The aim is to identify which of 11 crystals that contain nitrogen has a minimum direct gap of 1.736 eV, within 0.100 eV. The minimum direct gap is calculated for one candidate at a time, using r2SCAN+rVV10 in VASP 6.6.1. All calculations were performed on structures that had been relaxed beforehand with r2SCAN.

Each candidate is listed below together with its mean atomic mass, which is already known.

| candidate | structure | mean atomic mass (u) |
|---|---|---|
| Sc3AlIn3N7 | Cm | 43.2 |
| In6P5N | P31m | 71.5 |
| YSc4N5 | I4/mmm | 33.9 |
| RbN3 | P4/mmm | 31.9 |
| GaAl3N4 | P3m1 | 25.8 |
| GaIn5N6 | P3m1 | 60.7 |
| Si2SnN4 | Imma | 33.0 |
| SnCN2 | R-3m | 39.7 |
| AlGa3As3N | Pmm2 | 59.4 |
| Sc4AlN5 | R-3m | 27.7 |
| ScAl3N4 | P3m1 | 22.7 |

The selection of candidates is guided by earlier results for crystals that contain nitrogen, in which a higher mean atomic mass mostly goes with a smaller minimum direct gap.

The first candidate is GaIn5N6, whose minimum direct gap comes out as 0.148 eV. Being below the target, this result points to a crystal with a lower mean atomic mass. Sc3AlIn3N7, whose mean atomic mass is 43.2 u, gives 1.746 eV. This crystal meets the criterion, and no further candidates need to be examined.